# Setting the uniaxial stress of WMoO6 (Pm) by strain along [010] under uniaxial stress

Calculations with rVV10 in the unnamed code determine at which strain along [010] under uniaxial stress the uniaxial stress of WMoO6 (Pm) reaches -5.2 GPa, to within 0.6 GPa. No setting other than -2.4, -1.2, +1.2 and +2.4 % can be run.

The search starts at +2.4 %, which gives 5.8 GPa. The current value is too high, and more stretching needs more tensile stress. This points to -1.2 % as the next setting. It gives -2.7 GPa. Drawing a straight line through the last two points puts the target near -2.3 %. At -2.4 %, the nearest available setting, the value is -5.3 GPa. This is within the tolerance, so the search ends.